To find which of 9 crystals that contain lead reaches a formation energy of -1.54 eV/atom within 0.08 eV/atom, the candidates are calculated one by one with SevenNet-l3i5 in SevenNet. For each candidate, the volume per atom is already known from earlier calculations and is given in the following table.

| candidate | structure | volume per atom (Å³) |
|---|---|---|
| Ti2SnPbO6 | R-3 | 15.782 |
| SrCdPb2S6 | I-42m | 28.054 |
| Ga2PbO4 | Cc | 15.796 |
| AuPbOF | P4/nmm | 16.312 |
| CdPbSe2 | R3m | 34.873 |
| Au12Pb3Sb | Fmm2 | 21.912 |
| Pb2OF2 | Cmmm | 18.440 |
| FeSnPb | Ima2 | 20.973 |
| ScTaPb2O6 | Amm2 | 14.222 |

For crystals that contain lead, earlier results indicate that a larger volume per atom usually comes with a higher formation energy. The search uses this as a guide.

A first calculation for AuPbOF yields -0.84 eV/atom. Since the value is too high, a crystal with a smaller volume per atom is chosen next. This is Ti2SnPbO6, with 15.782 Å³, and it gives -2.14 eV/atom. With the value too low, Ga2PbO4 follows, having a larger volume per atom of 15.796 Å³. It gives -1.67 eV/atom. After three runs, the search ends without a match. Going by the results so far and the rule that guided the search, the wanted crystal should have a volume per atom between 15.796 Å³ and 16.312 Å³, yet none of the untried candidates falls in that range. The closest result was that of Ga2PbO4, with -1.67 eV/atom.